### Screening crystals that contain aluminium for a target minimum direct gap

Among 9 crystals that contain aluminium, we search for one with a minimum direct gap of 0.5 eV within 0.1 eV, calculating each candidate separately with PBE+D3 in CP2K. These values were computed on structures relaxed beforehand with PBE. The table gives the known mean atomic mass of the candidates.

```
candidate,mean atomic mass (u)
Al3GaIn2As6 (Cm),69.2
Al3Ga2As2P3 (R3m),46.3
InAlSb2 (R3m),96.3
Al4GaBN6 (Cm),22.7
Al4B3P7 (Cm),25.5
Ga3AlAs4 (P-43m),67.0
Al4SbAsP2 (Cm),45.8
Al3Ga4P7 (R3m),41.2
AlInO3 (R3c),38.0
```

Here we rely on earlier results for crystals that contain aluminium, in which a higher mean atomic mass mostly goes together with a smaller minimum direct gap.

Starting with Al4SbAsP2, the calculation gives a minimum direct gap of 1.0 eV. Too high, then. Next is Ga3AlAs4, whose mean atomic mass of 67.0 u is higher, and it yields 0.5 eV. Since this crystal meets the target, the search is complete after two runs.